### Finding the thickness of a film with (11-20) faces that gives MgS2 (R-3m) the wanted mean nearest-neighbour distance

For MgS2 (R-3m), we search for the thickness of a film with (11-20) faces that gives a mean nearest-neighbour distance of 2.197 Å within 0.001 Å, calculating each setting with r2SCAN in VASP. Keep in mind that calculations are available only at 3.9, 5.9, 7.9 and 9.8 Å, so the answer has to be one of these settings.

Starting at 7.9 Å, we find 2.225 Å. Since the result lies above the target and a single run shows no trend, we add a run at 5.9 Å. It gives 2.222 Å.

Since the last step helped but did not reach the target, we push on to 3.9 Å and get 2.197 Å. That is within the tolerance, which ends the search after three runs.